## A search through crystals of space group Pmm2 for a wanted value of estimated Vickers hardness

Which of 13 crystals of space group Pmm2 has an estimated Vickers hardness of 4.6 GPa, within 0.1 GPa? The estimated Vickers hardness is calculated with GFN1-xTB in tblite, one candidate at a time.

Earlier calculations give the mean nearest-neighbour distance of each candidate, listed in the table below.

| candidate | mean nearest-neighbour distance (Å) |
|---|---|
| Al3Ga3AsP5 | 2.4053 |
| Al8As7P | 2.4021 |
| Al5InAs4P2 | 2.4091 |
| AlGa5As4P2 | 2.4533 |
| Al3BAsP3 | 2.2849 |
| Al5BAs6 | 2.2989 |
| B3AsP2 | 1.9907 |
| Al4SbAsP2 | 2.3992 |
| In2AsP | 2.5981 |
| Al5GaAs5P | 2.4029 |
| Al5GaAs3P3 | 2.3932 |
| Si5Ge6Sn | 2.4648 |
| Al4As3P | 2.3909 |

For crystals of space group Pmm2, earlier results suggest that the estimated Vickers hardness tends to be lower when the mean nearest-neighbour distance is larger. We let this guide the search.

Our first choice is AlGa5As4P2, which gives 4.2 GPa. The value falls short, which points to a crystal with a smaller mean nearest-neighbour distance. For Al5InAs4P2 (mean nearest-neighbour distance 2.4091 Å) the calculation yields 3.9 GPa. Contrary to the rule of thumb, Al5InAs4P2 takes us further from the target. Other factors besides the mean nearest-neighbour distance must play a role, and we carry on. We are below the target, so we move to Al4As3P, with a smaller mean nearest-neighbour distance of 2.3909 Å. Its result is 4.6 GPa. The result fits the target of 4.6 GPa, so this is the crystal we wanted. In all, the search took three runs.